At what strain along the line at right angles to a shortest lattice vector under uniaxial stress does the mean nearest-neighbour distance of PbO (single layer) come to 2.325 Å, within 0.002 Å? Calculations with PBE in ABINIT 10.8.3 answer this. The available settings are limited to 0, +1.5, +3 and +6 %.

Starting at +1.5 %, the result is 2.348 Å.

Too high so far. To see which way the value moves, we make a second run at +3 %, which gives 2.340 Å.

A linear estimate from the last two runs points to about +5.8 %. The nearest setting we can use is +6 %, and it gives 2.326 Å.

The result is close enough to the target, so we are done after three runs.